Tuning the density of KHg (P-1) by biaxial strain in the (001) plane

Runs with PBEsol in VASP are used to find the biaxial strain in the (001) plane at which KHg (P-1) reaches a density of 5.588 g/cm³. A deviation of up to 0.020 g/cm³ is accepted. The settings available for runs are -1.5, 0, +1.5 and +3 %, and no others.

At 0 %, the first run yields 5.554 g/cm³.

The current value is too low. The next setting follows from physics, because stretching a crystal usually lowers its density. We choose −1.5 %. It yields 5.648 g/cm³. Neither −1.5 % nor 0 % gives a result within the tolerance. Their results lie on either side of 5.588 g/cm³. Of the two, 0 % comes closer, with 5.554 g/cm³. A straight line through both results meets the target at about −0.5 %.